Suppose we want the uniaxial stress of Hf2GeN4 (I-42d) to be 4.805 GPa, give or take 0.500 GPa. What strain along [001] under uniaxial stress is needed? Calculations with BEEF-vdW, using VASP 6.6.1, will tell us. We are limited to a fixed set of settings here, namely -2.4, -1.2, +1.2 and +2.4 %, so no other values can be chosen.

Our first calculation is at -1.2 %. The result is -2.827 GPa. So far the value is too low. Since more stretching needs more tensile stress, the next setting to try is +1.2 %, which gives 2.474 GPa. The last two runs define a straight line, which crosses the target near +2.3 %. The closest setting on offer is +2.4 %. It gives 4.615 GPa. The result is close enough to the target value of 4.805 GPa, so no further runs are needed.